Finding the pressure at which AlN (wurtzite) reaches a target lattice parameter c

Using MEAM in LAMMPS, we search for the pressure at which the lattice parameter c of AlN (wurtzite) equals 4.969 Å to within 0.002 Å. Here the choice is limited: a run can be performed at 0, 1.5, 3, 4.5 and 6 GPa, and at no other setting.

The first run, at 4.5 GPa, gives 4.948 Å.
So far the result is too low. Physics tells us that pressure usually shortens the lattice parameters, and following that hint we move to 3 GPa, where the value comes out at 4.958 Å.
A straight line through the last two runs reaches the target at about 1.3 GPa. The nearest available setting is 1.5 GPa, which gives 4.968 Å.
The result therefore lies close enough to the target of 4.969 Å, and we stop after three runs.